The mean nearest-neighbour distance of Ga5As3P2 (Cm) should reach 2.4000 Å within 0.0008 Å. The strain along [100] under uniaxial stress is varied to find the point. Method: PBEsol, program: VASP 6.6.1. The available settings are 0, +1.5, +3 and +4.5 %. No others can be run.

First setting 0 %. The value comes out as 2.3925 Å. The result is too low. From physics, stretching a crystal usually moves its atoms apart. That points to +3 % as the next setting. +3 % gives 2.4019 Å. Since the target is between the values at 0 % and +3 %, the run goes to +1.5 %. It gives 2.3978 Å. The target of 2.4000 Å is not met by any setting. It lies between the results for +1.5 % and +3 %. Both miss the tolerance. +3 % gives the closest value, 2.4019 Å. Interpolation suggests about +2.3 %.